For GaInAsP (P3m1), a mean nearest-neighbour distance of 2.4361 Å is wanted, within 0.0020 Å. The pressure that gives it is found from PET-OMAD-S calculations in UPET. Available settings: 0, 1, 2, 3 and 4 GPa. No other settings can be run.

A first run at 0 GPa gives 2.4732 Å. 1 GPa is chosen next. The reason is that the current value is too high and pressure usually brings the atoms closer together. The run at 1 GPa gives 2.4599 Å. The target is placed at about 2.8 GPa by a straight line through the last two runs. The run at 3 GPa, the nearest setting, gives 2.4355 Å. The result is close enough to 2.4361 Å, and the search is complete.